## Which pressure brings Bi2TeO2 (R3m) to the desired volume per atom

For Bi2TeO2 (R3m), the aim was to find the pressure at which the volume per atom reaches 19.1 Å³, to within 0.1 Å³. The calculations were made with rev-vdW-DF2 in VASP 6.6.1. The calculations can only be carried out at 0, 2, 4, 6 and 8 GPa, so the answer is limited to these settings.

The starting point was 6 GPa, where the result was 19.5 Å³.

With the result too high, I relied on the fact that pressure lowers the volume per atom. That points towards 8 GPa, which gave 19.1 Å³.

As this is within the tolerance, no further runs were needed. The search took two runs in total.